Which of 9 crystals of space group R3 has a longitudinal speed of sound of 4.73 km/s, within 0.07 km/s? We calculate the longitudinal speed of sound one candidate at a time with MACE-MPA-0 in MACE 0.3.16.

Earlier calculations give the mean nearest-neighbour distance of each candidate, listed below.

| candidate | mean nearest-neighbour distance (Å) |
|---|---|
| In5BN6 | 1.9244 |
| ScAl2InSe6 | 2.5952 |
| KLiNb2O6 | 2.0040 |
| Na2VBiO6 | 2.0183 |
| TiRu2BiO6 | 2.0402 |
| MgGeSn2O6 | 2.1069 |
| LuAl3O6 | 1.9128 |
| YScIn2O6 | 2.1390 |
| BaCdSn2O6 | 2.1640 |

We are guided by a trend from earlier results for crystals of space group R3: a larger mean nearest-neighbour distance mostly comes with a lower longitudinal speed of sound.

The first result, for KLiNb2O6, is 4.95 km/s.

The value is above the target. The next candidate should have a larger mean nearest-neighbour distance. TiRu2BiO6 has 2.0402 Å, and it gives 5.26 km/s.

The result for TiRu2BiO6 moved away from the target, against the rule of thumb, so the mean nearest-neighbour distance is not all that counts. We continue the search. To bring the value down, the search moves to a larger mean nearest-neighbour distance and takes BaCdSn2O6 (2.1640 Å), which gives 4.74 km/s.

This crystal is the one we were looking for, and the search ends here after three runs.